## Which of the crystals that contain tantalum has the wanted band gap?

Here the question is which of 14 crystals that contain tantalum reaches a band gap of 3.214 eV, within 0.200 eV. The candidates are calculated with HSEsol in VASP 6.6.1, one at a time. These calculations start from structures that had been relaxed with r2SCAN, not with the method used for the values themselves. We start from the mean atomic mass, which is known for all candidates. It is listed here:

| candidate | mean atomic mass (u) |
|---|---|
| TaAgO3 (R-3c) | 67.4 |
| Ba2TaInO6 (Fm-3m) | 66.6 |
| Ta2O5 (Cmmm) | 63.1 |
| LaTaO4 (Cmmm) | 64.0 |
| Ba2TaAlO6 (Fm-3m) | 57.9 |
| Ba2ScTaO6 (Fm-3m) | 59.7 |
| LuTaO4 (P-4m2) | 70.0 |
| TaNb3P4 (C2) | 72.9 |
| Ba2TaGaO6 (Fm-3m) | 62.1 |
| HfTaO4 (P-42_1m) | 70.6 |
| ScTaO4 (C2/m) | 48.3 |
| BaTaAsO2 (P4/mmm) | 85.0 |
| TaNbN2 (Pmm2) | 75.5 |
| TaHO3 (R-3c) | 46.0 |

Earlier results for crystals that contain tantalum show that those with a higher mean atomic mass mostly have a smaller band gap, and this guides the choice of candidates. We begin with ScTaO4. Its band gap comes out as 5.113 eV. Too high. Ba2TaAlO6, with a higher mean atomic mass of 57.9 u, comes next. It yields 5.043 eV. This is too high, so a crystal with a higher mean atomic mass comes next: TaAgO3, with 67.4 u. It gives 3.254 eV. With this result the search ends: this crystal is the one that was looked for.